## The strain normal to the plane of Si9SnC2 (P3) as a function of the biaxial strain in the (0001) plane

We determine, through calculations with GFN1-xTB in tblite, the biaxial strain in the (0001) plane at which the strain normal to the plane of Si9SnC2 (P3) equals -1.15 % within 0.10 %. Only the settings -2, -1, +1 and +2 % were available for the calculations, and any answer must be drawn from them.

We begin at -2 %, which yields 1.22 %. The value so far was too high. Because a crystal that is stretched in a plane usually gets thinner across it, the next run used -1 %, which gave 0.59 %. A straight line through the last two runs reaches the target at about +1.8 %. The nearest available setting is +2 %, which gives -1.11 %. This lies within the tolerance, so the search ends here.

All of these runs are collected in the following table in the order in which they were carried out.

| strain (%) | normal strain (%) |
|---|---|
| -2 | 1.22 |
| -1 | 0.59 |
| 2 | -1.11 |